Which pressure gives ScInN2 (R-3m) a lattice thermal conductivity at 300 K of 18.8 W/(m K) within 0.4 W/(m K)? Calculations with PET-MAD-S 1.6 in UPET answer this. Runs are restricted to 0, 2, 4 and 8 GPa, with no intermediate settings possible.

The search begins at 2 GPa, with a result of 17.2 W/(m K). The value is too low, but a single point gives no direction. At 0 GPa the result is 15.5 W/(m K). A straight line through the last two results puts the target near 3.9 GPa. We run the nearest available setting, 4 GPa, and get 18.9 W/(m K). With the result this close to 18.8 W/(m K), within the tolerance, no further runs are needed. The search took three runs.